We want to find the thickness of a film with (100) faces at which RbLiSe (P4/nmm) has a minimum direct gap of 2.00 eV, give or take 0.01 eV. The runs use LDA in VASP 6.6.1. The geometries going into these calculations come from a prior relaxation with PBEsol. Calculations are possible at 6.8, 11.4, 16 and 20.5 Å, and at no other settings.

The first run, at 20.5 Å, gives 2.10 eV.

With the first run at the end of the range already too high, every remaining candidate lies on one side. The workflow picks 16 Å and obtains 2.06 eV.

Still short of the target after a step in the right direction. At 11.4 Å, further along, the value is 2.00 eV.

The result falls within the tolerance, which completes the search.